At which strain along [100] under uniaxial stress does BaZr2PbO6 (P4/mmm) reach a uniaxial stress of -3.187 GPa, to within 0.600 GPa? This is settled by PET-MAD-S 1.6 calculations run in UPET. We can run at -2, -1, +1 and +2 %, with nothing in between.

A first run is made at +2 % and gives 4.998 GPa. Result too high at this point. It is known that more stretching needs more tensile stress. Following that, +1 % was tried and gave 2.647 GPa. Still short of the target, though the direction was right. Next is -1 %, with -2.972 GPa. This meets the tolerance. Search finished.